At what pressure does the density of NbAl3 (I4/mmm) reach 4.620 g/cm³, within 0.010 g/cm³? Calculations with PBE in VASP were used to find out. Calculations are available only at the following settings: 0, 1.5, 3 and 6 GPa.

At 1.5 GPa, the starting point, the result is 4.565 g/cm³. The value so far is too low. Since pressure raises the density, the next setting to try is 3 GPa, which gives 4.615 g/cm³. That is close enough to the target of 4.620 g/cm³, and the search ends.